Calculations with PBE+D3(BJ), performed in VASP 6.6.1, are used to determine the biaxial strain in the (0001) plane at which Ga2TeSe (P6_3mc) attains a strain normal to the plane of −1.1 %, within 0.2 %. Runs are restricted to the settings -3, -1.5, +1.5 and +3 %.

At −3 %, the first run yields 1.6 %. At this stage the result was too high. It is known that a crystal that is stretched in a plane usually gets thinner across it. Accordingly, the search moved to −1.5 %, where the calculated value was 0.8 %.

A straight line through the last two runs reaches the target at about +2.1 %. The nearest available setting, +1.5 %, gives −1.0 %. This result lies within the tolerance, and the search ended.